### Crystals that contain selenium: selection by minimum direct gap

A search was made among 15 crystals that contain selenium for a minimum direct gap of 2.28 eV, within 0.07 eV, with each candidate calculated in turn using LDA in Quantum ESPRESSO 7.5.

Values of the formation energy for each candidate were available from earlier calculations and are listed in the following table.

```
candidate	structure	formation energy (eV/atom)
Mo2TeSeS2	P3m1	-0.74
Mg2TeSe	I-42d	-1.03
Al2GaInSe6	Cm	-0.60
Cd6SeS5	P3m1	-0.65
Zn5Se2S3	R3m	-0.79
Mg6SeS5	P3m1	-1.47
ZnCdSe2	R3m	-0.57
Zn5TeSe4	R3m	-0.58
Cd4Te3Se	P-43m	-0.38
ZnCd2SeS2	Cm	-0.68
Al4Se3S	P3m1	-0.74
SrAu2Se4	I4_1/a	-0.62
Pb4Se3S	Imm2	-0.41
WMoSeS3	P3m1	-0.97
Zn5CdSe3S3	Cm	-0.72
```

Earlier work on crystals that contain selenium had shown a general tendency for a higher formation energy to accompany a smaller minimum direct gap, and the search followed this tendency. For Zn5TeSe4, the first candidate, the calculated minimum direct gap was 0.39 eV. The value lay below the target, so the search moved to a lower formation energy. For Mg6SeS5, with −1.47 eV/atom, the calculation gave 2.68 eV. As the value exceeded the target, the next candidate was Mg2TeSe, whose formation energy was higher at −1.03 eV/atom. The result was 2.28 eV. This crystal matched the target of 2.28 eV, and the search ended after three runs.